# Among crystals of three elements, a crystal with a given minimum direct gap

Among 12 crystals of three elements, the aim is to find one with a minimum direct gap of 1.88 eV, within 0.10 eV, by calculating the minimum direct gap with vdW-DF2 in SIESTA for one candidate after another. Prior to the calculations, PBE was used to relax the crystal structures. The following table gives the known mean atomic mass of each candidate.

```json
[
  {"candidate": "Mg3Te2Se (P6_3mc)", "mean atomic mass (u)": 67.8},
  {"candidate": "Si5GeN8 (Pm)", "mean atomic mass (u)": 23.2},
  {"candidate": "W2MoO9 (Cmmm)", "mean atomic mass (u)": 50.6},
  {"candidate": "K2HCl (R-3m)", "mean atomic mass (u)": 28.7},
  {"candidate": "GeSnS2 (Cm)", "mean atomic mass (u)": 63.9},
  {"candidate": "SiGeC14 (Imm2)", "mean atomic mass (u)": 16.8},
  {"candidate": "MgCd3O4 (P-43m)", "mean atomic mass (u)": 53.2},
  {"candidate": "MgTi2O5 (Cmcm)", "mean atomic mass (u)": 25.0},
  {"candidate": "AlInO3 (R3c)", "mean atomic mass (u)": 38.0},
  {"candidate": "CsAlH4 (I-4m2)", "mean atomic mass (u)": 27.3},
  {"candidate": "BaSeO4 (Pnma)", "mean atomic mass (u)": 46.7},
  {"candidate": "LuNbO4 (P-4m2)", "mean atomic mass (u)": 55.3}
]
```

Among crystals of three elements, a higher mean atomic mass has mostly gone with a smaller minimum direct gap in earlier results, and this guides the search.

For CsAlH4, the first candidate, the result is 4.73 eV. With the result above the target, LuNbO4 is chosen for its higher mean atomic mass of 55.3 u. It gives 1.95 eV. The crystal thus meets the target within the tolerance, and the search ended.